Screening crystals that contain yttrium by effective electron mass

Which of 12 crystals that contain yttrium attains an effective electron mass of 0.563 mₑ, within a tolerance of 0.020 mₑ? Candidates are calculated in turn, at the PBE level in CP2K. Before these calculations, the structures were relaxed using PBEsol.

For each candidate the band gap has been computed before, and the results are set out here.

| candidate | band gap (eV) |
|---|---|
| YSc3O6 (R3) | 4.3 |
| Y2AlGaO6 (Cm) | 3.9 |
| LaYGa2O6 (Fm-3m) | 2.9 |
| KYF4 (R-3m) | 7.4 |
| LaYAl2O6 (Fm-3m) | 3.1 |
| YAl2InN4 (P4/mmm) | 0.9 |
| YScIn2N4 (Cm) | 1.2 |
| Y2ScGaN4 (R3m) | 0.6 |
| Y2Si2O7 (P2_1/m) | 5.5 |
| YAl4InN6 (Cm) | 2.2 |
| LuYO3 (R3c) | 4.4 |
| LaY3O6 (R3) | 4.3 |

In earlier results for crystals that contain yttrium, the band gaps and effective electron masses have mostly risen together, a larger band gap usually meaning a larger effective electron mass. The selection follows this pattern. First in line is YScIn2N4, with a calculated effective electron mass of 0.162 mₑ. This is too low, so a crystal with a larger band gap is taken next: LaYAl2O6, whose band gap is 3.1 eV. It gives 0.454 mₑ. Joining the last two results by a straight line suggests a band gap near 3.8 eV. Among those left, Y2AlGaO6 (3.9 eV) is the nearest and gives 0.468 mₑ. Being too low, the result points towards a larger band gap. The choice falls on LuYO3 (4.4 eV), which gives 0.454 mₑ. The result for LuYO3 has moved away from the target, contrary to the rule of thumb, so the band gap is evidently not all that matters. The search continues nonetheless. The next candidate, Y2Si2O7, has a larger band gap, namely 5.5 eV, since the last result was too low. Its value is 0.485 mₑ. As the result falls short of the target, the next candidate should have a larger band gap. KYF4, with 7.4 eV, yields 0.556 mₑ. This is the crystal that was looked for, and no further candidates need be examined.